# Finding the biaxial strain in the (100) plane that gives NiPtSi2 (Pmn2_1) the volume per atom we want

The question here is at which biaxial strain in the (100) plane the volume per atom of NiPtSi2 (Pmn2_1) reaches 13.723 Å³, within 0.010 Å³. We'll answer it with SevenNet-l3i5 calculations in SevenNet. Keep in mind that the choices are -1.6, -0.8, 0, +0.8 and +1.6 %. We can't do a run at any other setting.

We start at 0 % and get 13.792 Å³.

The value so far is too high, and we know that stretching a crystal usually gives it more volume. That points us to -0.8 %, which gives 13.724 Å³.

That's within the tolerance of the target, so we can stop here.